This search looks for the biaxial strain in the (001) plane that gives Si2GeO6 (C2) a density of 3.18 g/cm³, within 0.01 g/cm³. All runs use r2SCAN in VASP 6.6.1. The choice is limited to -1, -0.5, 0, +0.5 and +1 %. Runs at other settings are not possible.

The first run is at −0.5 %. It gives 3.23 g/cm³.

The value so far is too high. It is known that stretching a crystal usually lowers its density. So the next setting is +0.5 %. It gives 3.18 g/cm³. The target was 3.18 g/cm³. This result is within the tolerance. No further runs are needed.